The question is this. Which of 9 crystals of space group P3m1 has a minimum direct gap of 4.0 eV, within 0.2 eV? The minimum direct gap is calculated for one candidate at a time, with HSE06@PBE in GPAW. Each structure had first been relaxed with a different method, PBE.

The mean atomic mass requires no new calculation. The table shows it for every candidate.

```
candidate	mean atomic mass (u)
ZrCdSeC	73.7
YAl3N4	28.2
Mg4SiGeO8	23.3
ZnCd3S4	66.4
LiLaHf3PbO9	68.8
Zn2CdTe3	104.3
Al5GaP6	32.5
Mg8SeS7	31.1
AlIn2N3	49.8
```

Earlier results suggest a rule that holds for crystals of space group P3m1. Where the mean atomic mass is higher, the minimum direct gap is mostly smaller. We follow this rule in choosing candidates.

A first calculation, for AlIn2N3, gives a minimum direct gap of 1.2 eV. The value is too low. A lower mean atomic mass is called for, so Mg4SiGeO8 comes next (23.3 u). The result is 5.6 eV. The last two results define a straight line. It reaches the target at a mean atomic mass of about 32.9 u. Among those left, Al5GaP6 is closest, at 32.5 u, and gives 3.0 eV. Drawing a straight line through the last two points, we expect the target at a mean atomic mass of roughly 29.0 u. We take YAl3N4 (28.2 u), the nearest remaining. The result is 3.9 eV. The calculation for YAl3N4 gives 3.9 eV, which meets the target of 4.0 eV. This required four runs.